Out of 15 crystals of 5 elements, we want the one with a band gap of 6.189 eV, within 0.200 eV. Candidates are calculated in turn with B3LYP, using VASP 6.6.1. The crystal structures were relaxed beforehand with PBEsol, a different method from the one used here.

Here is the mean atomic mass of every candidate, which we know beforehand.

| candidate | mean atomic mass (u) |
|---|---|
| Y2ScAlGaN5 (Cm) | 38.95 |
| Mg2ZnHgTe3Se (Pm) | 97.04 |
| CaHfSnPbO6 (Pmm2) | 64.05 |
| SrHfTiPbO6 (Pmm2) | 61.72 |
| BaSrZrHfO6 (Pmmm) | 59.07 |
| ZrHfSnPb3O9 (Cm) | 76.93 |
| ScAlGaBiO6 (R3) | 44.66 |
| CsLuScAsC (P4mm) | 87.95 |
| RbCdH2I3O (Cc) | 74.57 |
| Al3Tl3SbAs2P3 (P31m) | 88.22 |
| Ba2SrCaTi4O12 (I4/mmm) | 39.29 |
| BaSrSnPbO6 (F-43m) | 64.69 |
| ScAlGaInO6 (Cm) | 35.25 |
| CsRbScTlCl6 (F-43m) | 68.04 |
| KSrCO3F (P-6m2) | 29.39 |

The choice follows a trend seen for crystals of 5 elements. Earlier results show that a higher mean atomic mass mostly comes with a smaller band gap.

First up is BaSrSnPbO6, which gives 1.484 eV. Below the target, so a lower mean atomic mass is next: ScAlGaInO6 with 35.25 u. Result: 4.974 eV. Since that is too low, we choose KSrCO3F, with a lower mean atomic mass of 29.39 u, and obtain 6.195 eV. That matches the target 6.189 eV within the tolerance, so this is the crystal we wanted.